The question is at which strain along [100] under uniaxial stress the uniaxial stress of Ba2RuSnO6 (P4/mmm) reaches −4.20 GPa, within 0.40 GPa. I answered it with PBE calculations in CP2K. The choice is limited to -2, -1, +1 and +2 %, so any answer has to be one of those.

The first run, at +2 %, gives 4.03 GPa. At this point the result is too high. The physics helps here: more stretching needs more tensile stress. So +1 % is the sensible next step, and it returns 2.05 GPa.

From the last two results, a straight line hits the target at roughly −2.2 %. The nearest setting, −2 %, gives −4.40 GPa. The result is within the tolerance around the target, which ends the search after three runs.